# Strain along [001] under uniaxial stress as a control parameter for the uniaxial stress of Mn2ZnAl (P4/mmm)

For Mn2ZnAl (P4/mmm), the strain along [001] under uniaxial stress is sought at which the uniaxial stress comes to 0.8 GPa, with a tolerance of 0.2 GPa. Each run is a PBEsol calculation in GPAW. Calculations are available only at -1.6, -0.8, +0.8 and +1.6 %.

The first run, at +1.6 %, gives 1.7 GPa. It is known that more stretching needs more tensile stress. Given a result that is too high, the search continued with -0.8 %, which gave -0.7 GPa.

A straight line through the last two runs reaches the target at about +0.70 %. The nearest available setting is +0.8 %, which gives 0.8 GPa. This lies within the tolerance, and the search ends after three runs.